Setting share of Ga replaced by Al so that Ga3InSb2AsP (Cm) has the wanted mean nearest-neighbour distance

Question: at which share of Ga replaced by Al does the mean nearest-neighbour distance of Ga3InSb2AsP (Cm) reach 2.4937 Å, within 0.0009 Å? Answered with PBEsol calculations in VASP 6.6.1. Runs are limited to 0, 33.3, 66.7 and 100 %.

Initial setting 100 % gives 2.4955 Å. With the first run at one end of the range and its value too high, there is only one direction left to search. 33.3 % comes next and yields 2.4862 Å. The target lies between the results at 33.3 % and 100 %, so the next run is at 66.7 %: 2.4911 Å. The target of 2.4937 Å falls between the results of two adjacent settings, 66.7 % and 100 %. Both miss the tolerance, so the search stops without a match. The best available is 100 % at 2.4955 Å. A linear estimate places the target at about 86 %.